### Minimum direct gap screening of crystals that contain tellurium

Among 11 crystals that contain tellurium, we look for one whose minimum direct gap equals 0.9 eV within 0.1 eV. GPAW calculates the minimum direct gap at the MS2 level for one candidate at a time. Before these runs, PBE relaxes each crystal structure. Below, the table shows the mean atomic mass already available for all candidates.

```
candidate    structure  mean atomic mass (u)
Zn2TeSe           P3m1                  84.3
Mg3TeSeS          P3m1                  51.9
ZnCd3Te4          P3m1                 114.1
MnTe         NiAs type                  91.3
KLiTe2H2            Pm                  50.5
LiInTe2          I-42d                  94.2
LiGaTe2          I-42d                  83.0
AlCuTe2          I-42d                  86.4
LiAlTe2          I-42d                  72.3
Cd8Te3Se3S2         Pm                  98.9
KNaTe             Pnma                  63.2
```

Among crystals that contain tellurium, those with a higher mean atomic mass mostly have a smaller minimum direct gap, according to earlier results. We use this to choose the next candidate.

The first candidate is LiAlTe2, with a minimum direct gap of 2.8 eV. To bring the value down, we pick a crystal with a higher mean atomic mass, ZnCd3Te4 at 114.1 u. It gives 0.9 eV. That result matches the target within the tolerance, and this crystal is the one the search looks for.